At which pressure does the density of Ni3Ge (Cu3Au type) come to 9.59 g/cm³, within 0.02 g/cm³? We answer this with calculations using PBEsol in VASP 6.6.1. The setup permits runs at 0, 4, 8 and 12 GPa. No intermediate or further settings enter the calculation.

We start at 0 GPa and obtain 9.42 g/cm³. So far the value is too low. We know that pressure raises the density. The next run therefore uses 8 GPa and returns 9.75 g/cm³. A straight line through the two latest runs points to about 4.1 GPa. The closest available setting, 4 GPa, returns 9.59 g/cm³. That meets the tolerance, so no further run is needed.

The following table records each run in the sequence in which it takes place.

```json
[
  {"pressure (GPa)": 0, "density (g/cm³)": 9.42},
  {"pressure (GPa)": 8, "density (g/cm³)": 9.75},
  {"pressure (GPa)": 4, "density (g/cm³)": 9.59}
]
```